This section describes a search among 14 crystals that contain indium for an elastic constant C12 of 74.4 GPa, allowing 3.0 GPa. Candidates are calculated one at a time with PET-OMat-S in UPET. Earlier calculations provide the volume per atom of every candidate. These values are collected in the following table.

```
candidate       structure  volume per atom (Å³)
AlGa4InAs6           P3m1                24.717
Zr2InTe3            P-3m1                28.883
AlIn2Sb2P           I-4m2                30.878
In2Pb        antifluorite                34.238
In4Ni              I4_1/a                23.303
In2S3                R-3c                22.928
ScInN2                R3m                15.360
Al4InSb5              R3m                31.409
InAg3          Cu3Au type                19.001
In2Co3Ni3C2         P-4m2                11.428
Al2GaIn2N5            R3m                12.951
Ga3InBSb5             R3m                28.833
InBSb2              P-4m2                26.503
GaIn3P4             P-43m                24.960
```

For crystals that contain indium, earlier results indicate that the elastic constant C12 is mostly lower where the volume per atom is larger. The choice of candidates follows this trend.

1. We begin with AlGa4InAs6, whose elastic constant C12 comes out at 38.5 GPa.
2. To raise the value, the next candidate is ScInN2, with a smaller volume per atom, namely 15.360 Å³. Its result is 97.2 GPa.
3. From a straight line through the two latest results, the target should be near a volume per atom of 18.994 Å³. The nearest candidate left is InAg3, at 19.001 Å³, with a result of 75.2 GPa.

The result agrees with the target within the tolerance, so the search ends with this crystal.